The task was to set the biaxial strain in the (0001) plane so that TaNb2C3 (P-3m1) had a mean nearest-neighbour distance of 2.2306 Å, within 0.0010 Å. Calculations with MACE-MPA-0 in MACE 0.3.16 answered it. The available settings were -1.6, -0.8, 0, +0.8 and +1.6 %. No others could be used.

We started at 0 %. The result was 2.2364 Å.

So far the result was too high. It is known that stretching a crystal usually moves its atoms apart. That pointed to -0.8 % as the next setting. The run gave 2.2307 Å. That fell within the tolerance. No further run was needed.